The question is which of 12 crystals of space group Pmm2 that contain selenium has a mean nearest-neighbour distance within 0.010 Å of 2.816 Å. Calculations with PBE in SIESTA are made for one candidate after another. The following table lists the mean atomic mass, which is known for every candidate.

| candidate | mean atomic mass (u) |
|---|---|
| CdHgTeSe | 130 |
| MgZnSeS | 50 |
| MgCdSeS | 62 |
| ZnHgSeS | 94 |
| Zr3HfSe8 | 90 |
| Sn2SeS | 87 |
| MgCuSeS | 50 |
| Mg2Zn2Te3Se | 80 |
| ZnPbSeS | 96 |
| HgPbTeSe | 154 |
| Zn2Cd2SeS3 | 66 |
| ZnCdSeS | 72 |

Within crystals of space group Pmm2 that contain selenium, earlier results show a trend. Those whose mean atomic mass is higher mostly have a mean nearest-neighbour distance that is larger. This trend guides which candidate is taken next.

1. The first calculation is for Zn2Cd2SeS3. It yields a mean nearest-neighbour distance of 2.455 Å.
2. Being below the target, this calls for a candidate with a higher mean atomic mass. CdHgTeSe, at 130 u, gives 2.730 Å.
3. A straight line through the last two results puts the target at a mean atomic mass of about 150 u. Of the crystals left, HgPbTeSe comes nearest (154 u) and gives 2.820 Å.

This crystal is therefore the one that was sought.